The biaxial strain in the (001) plane that gives SiGe7 (Cmm2) a chosen volume per atom

Calculations with r2SCAN, run in GPAW, were used to find the biaxial strain in the (001) plane that brings the volume per atom of SiGe7 (Cmm2) to 22.87 Å³, allowing a deviation of 0.05 Å³. Calculations for this entry are available only at -1, 0, +1 and +2 %.

A first calculation at 0 % returns 22.50 Å³. Given that stretching a crystal usually gives it more volume, a result that is too low calls for a move toward +2 %. The run there gives 23.24 Å³. By a linear estimate from the last two runs, the target should lie near +1.0 %. Using the closest available setting, +1 %, gives 22.87 Å³. The value is close enough to the target of 22.87 Å³, which ends the search after three runs.

The runs described above are listed in the table below in the order in which they were made.

| strain (%) | volume per atom (Å³) |
|---|---|
| 0 | 22.50 |
| 2 | 23.24 |
| 1 | 22.87 |